# Search over biaxial strain in the (0001) plane for a set volume per atom of W4Mo (R-3m)

Search for the biaxial strain in the (0001) plane that brings the volume per atom of W4Mo (R-3m) to 15.902 Å³, within 0.030 Å³, using EAM calculations in LAMMPS 22 Jul 2025. Possible settings for the runs: -1, 0, +1 and +2 % only.

The first calculation, at +2 %, comes out at 16.289 Å³.
+1 % next, because the value is too high and stretching a crystal usually gives it more volume. Result: 16.080 Å³.
Drawing a straight line through the last two points puts the target near +0.1 %. The closest setting on offer is 0 %. Result: 15.883 Å³.
That meets the target of 15.902 Å³ within tolerance. No further runs needed.